## Finding the pressure at which SiGeO4 (Fmmm) reaches a wanted mean nearest-neighbour distance

At which pressure does the mean nearest-neighbour distance of SiGeO4 (Fmmm) reach 1.648 Å, within 0.002 Å? We answer this with PBEsol calculations in Quantum ESPRESSO. Runs can be performed at 0, 4, 8, 12 and 16 GPa, but not at any intermediate setting.

At 12 GPa, the first result is 1.608 Å. The result so far is too low. Since pressure usually brings the atoms closer together, we move to 8 GPa, which gives 1.620 Å.

A straight line through the last two runs reaches the target at about -1.3 GPa. The nearest available setting, 0 GPa, gives 1.648 Å. The result falls within the tolerance, and no further runs are needed.

The runs are gathered in the table that follows, in the order they were performed.

```
pressure (GPa)	mean nearest-neighbour distance (Å)
12	1.608
8	1.620
0	1.648
```